# Searching among crystals that contain lithium for a given minimum direct gap

This section searches 12 crystals that contain lithium for a crystal with a minimum direct gap of 4.5 eV, to within 0.2 eV. Each candidate in turn is calculated in VASP with mBJ. The crystal structures had been relaxed beforehand with r2SCAN. For every candidate the mean atomic mass is known in advance. The values are given below.

```
candidate          structure  mean atomic mass (u)
Li2CO3              P6_3/mmc                 12.31
Cs2LiScCl6              R-3m                 53.04
Ca2LiReO6              Fm-3m                 36.93
LiSiBO4                  I-4                 15.69
LiAlS2                 I-42d                 24.51
NaLiY2S4                  Cm                 42.00
Cs2LiLuCl6              R-3m                 66.04
LiAlO2                 I-42d                 16.48
LiGaO2              I4_1/amd                 27.17
Li2BeSnS4                I-4                 33.73
LiCdAgSiS4               I-4                 47.94
LiNbO3      cubic perovskite                 29.57
```

Within crystals that contain lithium, earlier results show the minimum direct gap mostly falling as the mean atomic mass rises, so that a higher mean atomic mass points to a smaller minimum direct gap. This guides the selection. A first calculation, for LiSiBO4, yields a minimum direct gap of 9.6 eV. Since the value exceeds the target, the search moves to Cs2LiScCl6, whose mean atomic mass of 53.04 u is higher. Its result is 4.6 eV. The crystal sought is therefore this one, found within the tolerance of the target after two runs.